# Finding a crystal of the required maximum gap near the Fermi level among zinc-doped crystals

The question is which of 12 zinc-doped crystals has a maximum gap near the Fermi level of 1.1 eV, to within 0.1 eV. The maximum gap near the Fermi level is calculated for one candidate at a time with rev-vdW-DF2 in VASP.

For each candidate, the distance to the site's neighbours from previous calculations is listed below.

<table>
<tr><th>candidate</th><th>crystal structure</th><th>defect</th><th>mean distance to neighbours (Å)</th></tr>
<tr><td>GeBi2Sb2Te7</td><td>P3m1</td><td>Zn-doped, cell of 36 atoms</td><td>3.1400</td></tr>
<tr><td>BiSbTe2Se</td><td>R3m</td><td>Zn-doped, cell of 35 atoms</td><td>3.0941</td></tr>
<tr><td>BN</td><td>P-6m2</td><td>Zn-doped, +1% biaxial strain in the (0001) plane, cell of 36 atoms</td><td>1.8844</td></tr>
<tr><td>SbI3</td><td>R-3</td><td>Zn-doped, cell of 32 atoms</td><td>2.8695</td></tr>
<tr><td>YGe2SbTe5</td><td>P3m1</td><td>Zn-doped, cell of 36 atoms</td><td>3.1407</td></tr>
<tr><td>CdCl2</td><td>R-3m</td><td>Zn-doped, cell of 36 atoms</td><td>2.5032</td></tr>
<tr><td>MnPS3</td><td>C2/m</td><td>Zn-doped, cell of 30 atoms</td><td>2.5701</td></tr>
<tr><td>SnBiSbTe4</td><td>R3m</td><td>Zn-doped, cell of 28 atoms</td><td>3.2377</td></tr>
<tr><td>Ge2Sb2Te5</td><td>P-3m1</td><td>Zn-doped, cell of 36 atoms</td><td>3.0420</td></tr>
<tr><td>WS2</td><td>P6_3/mmc</td><td>Zn-doped, cell of 24 atoms</td><td>2.4625</td></tr>
<tr><td>GeBi4Se7</td><td>P-3m1</td><td>Zn-doped, cell of 36 atoms</td><td>3.0403</td></tr>
<tr><td>GeSb4Te7</td><td>P-3m1</td><td>Zn-doped, cell of 36 atoms</td><td>3.1384</td></tr>
</table>

The choice is steered by earlier results for zinc-doped crystals, in which distance to the site's neighbours and maximum gap near the Fermi level mostly move in opposite directions, a larger distance to the site's neighbours going with a smaller maximum gap near the Fermi level.

1. The first candidate is Zn-doped CdCl2, and its maximum gap near the Fermi level comes out as 3.3 eV.
2. As the result is above the target, the next candidate should have a larger distance to the site's neighbours. Zn-doped SnBiSbTe4, at 3.2377 Å, comes out at 0.4 eV.
3. A straight line through the last two results puts the target at a distance to the site's neighbours of about 3.0604 Å. Of those left, Zn-doped Ge2Sb2Te5 (3.0420 Å) is nearest, and it gives 0.5 eV.
4. That is too low, so a crystal with a smaller distance to the site's neighbours is next: Zn-doped MnPS3, whose distance to the site's neighbours is 2.5701 Å. It gives 0.9 eV.

No match found over four runs. The search rule, taken with the results to date, points to a distance to the site's neighbours between 2.5032 Å and 2.5701 Å for the crystal we are after. None of the candidates not yet tried lies in that interval. The closest was Zn-doped MnPS3, at 0.9 eV.